Finding the strain along [100] under uniaxial stress that gives Ta2W (Fmmm) the right density

Calculations with PBEsol in Quantum ESPRESSO 7.5 are used to track down the strain along [100] under uniaxial stress at which the density of Ta2W (Fmmm) comes to 17.894 g/cm³, allowing a margin of 0.006 g/cm³. Runs are available at -0.75, 0, +0.75 and +1.5 % and at no other settings.

Starting at +1.5 %, the calculation returns 17.814 g/cm³. So far the result is too low. Physics offers a guide here: stretching a crystal usually lowers its density. Following that hint, the next run uses +0.75 % and yields 17.855 g/cm³. A straight line through the last two runs reaches the target at about +0.04 %. The nearest available setting is 0 %, which gives 17.894 g/cm³. With that, the target of 17.894 g/cm³ is met within the tolerance, and three runs turned out to be enough.